Candidates among crystals of space group I4mm with a prescribed refractive index

Here the aim was a refractive index of 1.68, within 0.03, among 13 crystals of space group I4mm. Each candidate was calculated in turn at the PBE level in VASP 6.6.1.

Earlier calculations provide the band gap for every candidate, as given below.

```
candidate   band gap (eV)
SrMgTi2O6            2.53
RbKHgO2              2.04
Sr4H4Br3Cl           3.94
SrCaTi2O6            2.03
Sr4H4BrCl3           4.08
ScBiTeO2             0.59
BaSrTi2O6            1.81
MgTi2PbO6            2.23
LaLu3Cl4O4           4.33
BaSr3Cl4F4           5.76
CaTi2PbO6            2.09
Ti2GePbO6            1.70
BaTi2PbO6            2.12
```

For crystals of space group I4mm, earlier results indicate that the refractive index is mostly lower where the band gap is larger. This served as a guide in the search. With MgTi2PbO6 as the first candidate, the refractive index is 2.23. With the value above the target, we turned to Sr4H4Br3Cl, whose band gap is larger at 3.94 eV, giving 1.94. From the last two results, a straight line meets the target at a band gap of roughly 5.47 eV. Among those left, BaSr3Cl4F4 is nearest with 5.76 eV, and its result is 1.70. The search among crystals stopped here, with the sought crystal identified after three runs.